For Y2PF3 (Cmmm), the maximum zone-centre phonon frequency without LO shift depends on the pressure. Runs with PBEsol in SIESTA 5.4.2 find the pressure that gives 519 cm⁻¹, within 3 cm⁻¹. Runs are possible only at 0, 2, 4 and 6 GPa.

Run 1 is at 6 GPa. It gives 577 cm⁻¹. The first run used a setting at one end of the range. Its value was too high. Only settings on one side remain. The next run uses 4 GPa. It gives 558 cm⁻¹. The last two runs define a straight line. It meets the target near -0.1 GPa. The closest setting is 0 GPa, which gives 519 cm⁻¹. This is close enough. The search stops.